### Finding a crystal with a wanted maximum gap near the Fermi level among point defects in crystals that contain phosphorus

Among 8 point defects in crystals that contain phosphorus, which reaches a maximum gap near the Fermi level of 0.74 eV to within 0.04 eV? Calculations with the unnamed code at the r2SCAN+D3(BJ)-ATM level, one crystal at a time, decide it.

The distance to the site's neighbours of each candidate is known from earlier calculations and listed below.

\begin{tabular}{lrrr}
\hline
candidate & crystal structure & defect & mean distance to neighbours (Å) \\
\hline
CuPN2 & I-42d & As-doped, cell of 40 atoms & 1.7853 \\
MgSiP2 & I-42d & Be-doped, cell of 40 atoms & 2.2756 \\
Al2InAsP2 & P3m1 & Si-doped, cell of 54 atoms & 2.4537 \\
RuPSe & P2\_1/c & 8.33\% Te & 2.5323 \\
Sr2ZnBiP & P2\_1/m & Sb-doped, cell of 30 atoms & 2.6530 \\
Be3P2 & Ia-3 & Cu-doped, cell of 40 atoms & 2.2897 \\
Al4SbAsP2 & R3m & Se-doped, cell of 32 atoms & 2.5400 \\
NaZnP & P4/nmm & Cu-doped, +3\% biaxial strain in the (001) plane, cell of 24 atoms & 2.4963 \\
\hline
\end{tabular}

The choice is guided by earlier results for point defects in crystals that contain phosphorus: where the distance to the site's neighbours is larger, the maximum gap near the Fermi level is mostly smaller.

1. We start with As-doped CuPN2, which gives 2.07 eV.
2. Since the value is too high, we pick Cu-doped Be3P2 with its larger distance to the site's neighbours (2.2897 Å) and obtain 1.12 eV.
3. A straight line through the last two results puts the target at a distance to the site's neighbours of about 2.4915 Å. Closest among those left is Cu-doped NaZnP (2.4963 Å), which gives 0.72 eV.

That is within tolerance. This crystal is the one looked for, and the search ends.